Calculations in Elk with PBE are used here. They should find the biaxial strain in the (11-20) plane at which Os (hcp) reaches a Fermi velocity of 7.27 ×10⁵ m/s, within 0.02 ×10⁵ m/s. We may pick from 0, +1, +2 and +3 %. No other setting can be run.

At 0 %, the first run gives 7.74 ×10⁵ m/s. At the end of the range, the first run gave a value that is too high. That leaves settings on one side only. Next is +1 %, which gives 7.61 ×10⁵ m/s. By a straight line through the last two points, the target lies at about +3.6 %. The run at +3 %, the nearest setting, gives 7.26 ×10⁵ m/s. This is within the tolerance. The search ends.